We search 10 crystals of space group R-3m for a crystal with a heat capacity at 300 K of 24.09 J/(K·mol of atoms), accepting deviations up to 0.30 J/(K·mol of atoms). Each candidate is calculated separately with PET-OMAD-S in UPET.

Values of the mean nearest-neighbour distance from earlier calculations are available for all candidates and are listed below.

| candidate | mean nearest-neighbour distance (Å) |
|---|---|
| ScAlIn2N4 | 2.20 |
| Zr2TiB6 | 2.01 |
| Li3Ga2 | 2.64 |
| SnPbSe2 | 3.00 |
| MgZnO2 | 2.11 |
| ZnGeN2 | 2.08 |
| LiSbTe2 | 2.99 |
| Mg2PI | 2.73 |
| NaCoO2 | 2.02 |
| RbLuS2 | 2.84 |

Since earlier results for crystals of space group R-3m show a higher heat capacity at 300 K mostly accompanying a larger mean nearest-neighbour distance, this relation serves as a guide in the search. We begin with Li3Ga2, and the calculation gives 22.88 J/(K·mol of atoms). Because the last result is too low, we move to Mg2PI, whose mean nearest-neighbour distance of 2.73 Å is larger. The calculation yields 23.91 J/(K·mol of atoms). With this value inside the tolerance, the crystal sought has been found, and the search ends after two runs.